This page records a search among 15 sheets that contain molybdenum for a density of states near the Fermi level of 0.244 states/eV per atom (tolerance 0.010 states/eV per atom). Calculations were done one by one with PBE+D3(BJ) in GPAW. From earlier calculations I have the mean nearest-neighbour distance for every candidate:

\begin{tabular}{lrr}
\hline
candidate & form & mean nearest-neighbour distance (Å) \\
\hline
ReMoSe2S2 & single layer & 2.431 \\
W3MoTe7Se & 2 layers & 2.712 \\
Nb2WMoS8 & 2 layers & 2.418 \\
ZrMo2S6 & single layer & 2.427 \\
ReMo3Te3S5 & single layer & 2.468 \\
TaMoSe4 & 2 layers & 2.554 \\
MoTeSe & 3 layers & 2.595 \\
ZrMoTe2Se2 & single layer & 2.657 \\
NbMo2S6 & 2 layers & 2.410 \\
TiMoS4 & single layer & 2.404 \\
Mo3SnS8 & single layer & 2.413 \\
Mo4Te7S & single layer & 2.665 \\
V2Mo2Te5Se3 & single layer & 2.620 \\
Nb2Mo2Te5Se3 & single layer & 2.675 \\
CrMoGe2Te6 & 2 layers & 2.601 \\
\hline
\end{tabular}

For sheets that contain molybdenum, earlier results point to a pattern: a larger mean nearest-neighbour distance usually comes with a lower density of states near the Fermi level. That is what I went by here. I began with TiMoS4 and got 0.547 states/eV per atom. To bring the value down I chose W3MoTe7Se, with a larger mean nearest-neighbour distance (2.712 Å). It gives 0.250 states/eV per atom. This crystal fits the target within the tolerance, and I stopped the search after two runs.